### Tuning the band gap of AlGaO3 (R3m) by biaxial strain in the (11-20) plane

To determine the biaxial strain in the (11-20) plane that gives AlGaO3 (R3m) a band gap of 3.04 eV (within 0.01 eV), I performed calculations with PBEsol in VASP. Calculations are available only at the following settings: -1.6, -0.8, 0, +0.8 and +1.6 %.

At 0 %, the starting point, the result is 2.96 eV. The result falls short of the target. To learn which way to proceed, I ran a second calculation at −0.8 %, with the result 3.00 eV. The straight line through the previous two results meets the target near −1.60 %. I chose −1.6 % as the closest setting and obtained 3.04 eV. This meets the target of 3.04 eV within the tolerance, which concludes the search.